## Screening crystals that contain nitrogen by shear modulus

We set out to find which of 12 crystals that contain nitrogen has a shear modulus of 139.6 GPa, within 3.0 GPa, calculating the shear modulus with SevenNet-l3i5 in SevenNet for one candidate at a time.

The table below lists the volume per atom of the candidates, taken from calculations carried out earlier.

| candidate | structure | volume per atom (Å³) |
|---|---|---|
| HfVCN | R3m | 10.5 |
| TiNb2N3 | C2/m | 10.6 |
| Al2GaB3N6 | P3m1 | 8.5 |
| Zr3HfTi2N6 | P-3m1 | 11.3 |
| ZrTi4N5 | Immm | 10.2 |
| TiIn3N4 | Pm-3m | 12.1 |
| Ti3InN4 | Pm-3m | 10.5 |
| SiGe2CN4O2 | P1 | 11.5 |
| HfTi3N4 | Pm-3m | 10.2 |
| Hf4SiGeN8 | C2/m | 12.0 |
| AlGaIn3N5 | Cm | 14.0 |
| YAlGa2N4 | P-42m | 13.2 |

Within crystals that contain nitrogen, earlier results show the volume per atom and the shear modulus moving in opposite directions for the most part, with a larger volume per atom mostly meaning a lower shear modulus, and this informed the order of the search. We began with Ti3InN4 and obtained a shear modulus of 116.5 GPa. That was lower than wanted, so the search continued with ZrTi4N5, which has a smaller volume per atom at 10.2 Å³. Its result was 140.9 GPa. That matches the target of 139.6 GPa, and the search was complete.